Step by step: reaching a chosen mean nearest-neighbour distance in Li6AsClO5 (F-43m) by changing the biaxial strain in the (001) plane

We want to find the biaxial strain in the (001) plane at which Li6AsClO5 (F-43m) has a mean nearest-neighbour distance of 1.9404 Å, allowing 0.0005 Å either way. Each run is a calculation with rSCAN in GPAW 26.7.0. Runs are available at 0, +0.75, +1.5 and +2.25 % and at no other settings.

A first calculation at 0 % yields 1.9306 Å. It helps to recall that stretching a crystal usually moves its atoms apart. With the value too low, this points us toward +0.75 %, which gives 1.9340 Å. Drawing a straight line through the last two results, we expect the target near +2.16 %. We run at +2.25 %, the closest setting we can use, and get 1.9404 Å. That is within the tolerance, and no further runs are needed.